AlIn3Cu4O8 (P2/m): the pressure for a given band gap

At which pressure does the band gap of AlIn3Cu4O8 (P2/m) reach 0.595 eV, within 0.006 eV? Calculations with PBEsol in VASP answer this. Runs are possible only at 0, 2, 4 and 6 GPa.

At 4 GPa, the first calculation gives 0.634 eV. The value is too high. A single run gives no direction, so the next try is at 6 GPa. The result is 0.669 eV.

The linear estimate from the last two runs is about 1.8 GPa. The next run uses the nearest available setting, 2 GPa, and gives 0.593 eV. This is within the tolerance. The search ends.